# Finding the pressure that gives Rb3SbBr6 (Fm-3m) a chosen density

In this part I wanted to find out at which pressure the density of Rb3SbBr6 (Fm-3m) reaches 4.3 g/cm³, within 0.1 g/cm³. To answer this I ran calculations with PBEsol in ABINIT. Runs were possible only at 0, 1.5, 3 and 6 GPa, so I had to choose from these values.

My first run, at 0 GPa, gave 3.4 g/cm³. Because pressure raises the density, and my value was too low, I tried 3 GPa next and obtained 3.9 g/cm³.

The straight line through the two most recent points meets the target at about 5.4 GPa, so I chose 6 GPa as the nearest possible setting. This gave 4.3 g/cm³. Since this lies within the tolerance, I took it as the final result and stopped.